Calculations with PBEsol in VASP 6.6.1 seek the biaxial strain in the (001) plane at which the density of LaCuSeO (P4/nmm) equals 7.227 g/cm³, within 0.007 g/cm³. Runs can be made at -2.4, -1.6, -0.8 and 0 % only.

The first run is made at −1.6 %. The result is 7.179 g/cm³. The result so far was too low. Since stretching a crystal usually lowers its density, the next run used −2.4 %. It gave 7.228 g/cm³.

This is close enough to the target. The search took two runs in all. An interpolation between the runs places exactly 7.227 g/cm³ at about −2.384 %.